Mean nearest-neighbour distance of AlIn2AsP2 (Imm2) as a function of strain along [010] under uniaxial stress

At which strain along [010] under uniaxial stress does the mean nearest-neighbour distance of AlIn2AsP2 (Imm2) reach 2.426 Å, within 0.001 Å? Calculations with PBEsol in VASP answer this. Runs are possible only at -3, -2, -1 and 0 %.

The first run, at −2 %, gives 2.431 Å. The value so far is too high. We know that stretching a crystal usually moves its atoms apart. This points to −3 % as the next setting. It gives 2.426 Å. This is within the tolerance of the target, 2.426 Å. The search ends here, after two runs.